The biaxial strain in the (001) plane at which NiCu5 (C2/m) reaches a set mean nearest-neighbour distance

Runs with PBEsol in VASP 6.6.1 are used to find the biaxial strain in the (001) plane at which NiCu5 (C2/m) reaches a mean nearest-neighbour distance of 2.463 Å. A deviation of up to 0.003 Å is accepted. Calculations are available only at -2.25, -1.5, -0.75 and 0 %.

The search starts at 0 %. The result is 2.497 Å. A result that is too high calls for a change of setting. The change is chosen because stretching a crystal usually moves its atoms apart. −0.75 % is taken next. It yields 2.481 Å. The last two runs define a straight line. It meets the target at about −1.59 %. The next run is at −1.5 %, the nearest available setting, and gives 2.463 Å. The target of 2.463 Å is reached within the tolerance. The search ends after three runs.

All runs are collected in the following table. They appear in the order in which they were carried out.

```
strain (%)  mean nearest-neighbour distance (Å)
0                                         2.497
−0.75                                     2.481
−1.5                                      2.463
```